We want to find the biaxial strain in its plane at which TaMoTeSe3 (single layer) has a mean nearest-neighbour distance of 2.6075 Å, with a tolerance of 0.0008 Å. To do this, we run PBEsol calculations in SIESTA at several settings. The available settings are -2, -1, 0, +1 and +2 %. Any answer therefore has to be one of these values.

To start, we try 0 %, which gives 2.5965 Å.

The result so far is too low. Since stretching a crystal usually moves its atoms apart, the next setting should lie on the side that corrects this, so we ran +2 %, which gave 2.6075 Å. This result meets the target within the tolerance, so we stopped the search at this point.